We have 8 films that contain silicon and want one whose band gap is 2.352 eV, give or take 0.200 eV. The band gap is calculated with r2SCAN+D4 in the unnamed plane-wave code, one candidate at a time. Earlier calculations already give the mean nearest-neighbour distance of each candidate, listed below.

| candidate | crystal structure | film | mean nearest-neighbour distance (Å) |
|---|---|---|---|
| Sr3SiO(001) | Pnma | 3.5 Å | 2.5733 |
| Al2Ga2SiO8(001) | C2/m | 22.4 Å | 1.7714 |
| SiO2(101) | P4_12_12 | 8.2 Å | 1.6223 |
| Si3N4(0001) | P6_3/m | 7.3 Å | 1.6707 |
| SrSi2(001) | P4_332 | 6.5 Å | 2.6243 |
| ThSiO4(110) | I4_1/amd | 10.1 Å | 1.7520 |
| Cu2SiS3(110) | Cmc2_1 | 16.3 Å | 2.1519 |
| CdSiBi2(110) | I-42d | 11.5 Å | 2.7168 |

Earlier results for films that contain silicon show that those with a larger mean nearest-neighbour distance mostly have a smaller band gap. We use this to guide the choice.

1. We began with ThSiO4(110), whose band gap comes out at 4.745 eV.
2. To bring the value down to the target, we chose a crystal with a larger mean nearest-neighbour distance, namely Cu2SiS3(110) at 2.1519 Å. The result is 1.514 eV.
3. That is too low, so we moved to a crystal with a smaller mean nearest-neighbour distance: Al2Ga2SiO8(001), at 1.7714 Å. It gives 2.449 eV.

With that, we have found the crystal we wanted, and no further candidates need checking.